Question: which of the 14 crystals of space group Imm2 reaches an estimated Vickers hardness of 4.72 GPa, within 0.40 GPa? It is answered by calculating one candidate at a time with PBEsol in VASP.

From earlier calculations, the candidates have the bulk moduli shown in the table.

```
candidate    bulk modulus (GPa)
Al3In2As3P2               70.37
AlIn2P3                   73.00
Si9Sn                     85.78
Al2GaP3                   86.31
AlGa4AsP4                 82.07
GaInBAs3                  76.95
GaB2P3                   132.75
GaB2N3                   299.86
Al5Sb4P                   58.35
Al3Ga2As3P2               77.01
Al3In2As4P                68.24
AlGa2SbAs2                62.84
GaInBP3                   94.85
Ga2InN3                  167.20
```

Earlier results for crystals of space group Imm2 show that those with a higher bulk modulus mostly have a higher estimated Vickers hardness. This guides the choice of the next candidate.

1. Candidate one, GaB2N3, has an estimated Vickers hardness of 34.53 GPa.
2. The result lies above the target, so Al5Sb4P, whose bulk modulus is lower at 58.35 GPa, is tried. It gives 4.71 GPa.

That matches the target of 4.72 GPa, and the search stops after two runs.